Among 14 films that contain magnesium, one with an ionisation energy of 6.7 eV, within 0.1 eV, is sought. The ionisation energy is calculated for one candidate at a time at the r2SCAN level with the unnamed code. Below, the candidates are given with the band gap known from earlier calculations.

```
candidate	crystal structure	film	band gap (eV)
MgZnBeP2(11-20)	–	8 Å, Be at the surface	1.680
Mg4Se3S(11-20)	P-6m2	4.5 Å	3.229
Mg2Zn2HgSe5(100)	I-4m2	8.3 Å	1.734
MgZn4O5(110)	I4/mmm	8.5 Å	1.700
MgCdS2(11-20)	P3m1	10.2 Å	2.865
Na4MgTe2Cl2(100)	I4/mmm	11.8 Å	2.135
Mg2ZnSe2S(100)	Cmc2_1	6.2 Å	3.136
MgHgTe2(11-20)	R3m	6.9 Å	1.611
Mg2SnO4(100)	Pbam	5.2 Å	2.576
CaMg2Sb2(10-11)	P-3m1	7.1 Å	1.420
SrMg2As2(10-11)	P-3m1	13.5 Å	1.839
Mg3Zn2CdO6(10-10)	P31m	10.0 Å	2.245
Mg2Ge(110)	antifluorite	11.2 Å	0.479
Mg2SeS(11-20)	–	8 Å, S at the surface	3.742
```

The choice of candidates is guided by earlier results for films that contain magnesium, in which those with a larger band gap mostly show a higher ionisation energy.

The first candidate, MgZn4O5(110), yields an ionisation energy of 5.1 eV.

A larger band gap is sought next because the value is too low, and Mg2ZnSe2S(100), with a band gap of 3.136 eV, gives 6.0 eV.

As the result is too low, Mg2SeS(11-20) is calculated next, its band gap of 3.742 eV being larger. It yields 6.6 eV.

With this value, the target of 6.7 eV is reached, and this crystal was taken as the answer after three runs.